For H2C4SN (P2_1/c) we set out to find the pressure at which its lattice parameter a reaches 3.43 Å, within 0.02 Å, by calculation with r2SCAN+D3(BJ) in the unnamed code. Our runs are restricted to 0, 2, 4 and 6 GPa, which means any answer must come from among these points.

Our starting point was 0 GPa, where the calculation gave 3.84 Å.

Since pressure usually shortens the lattice parameters, and the value found so far was too high, the search shifted to 2 GPa, where the result was 3.64 Å.

A straight line through the last two runs reaches the target at about 4.1 GPa. The nearest available setting is 4 GPa, and the run there gave 3.53 Å.

From a linear estimate based on the last two runs we expected the target at about 5.8 GPa, so we ran at 6 GPa, the closest setting available, and obtained 3.44 Å.

This lies within the tolerance, so the search ended here after four runs.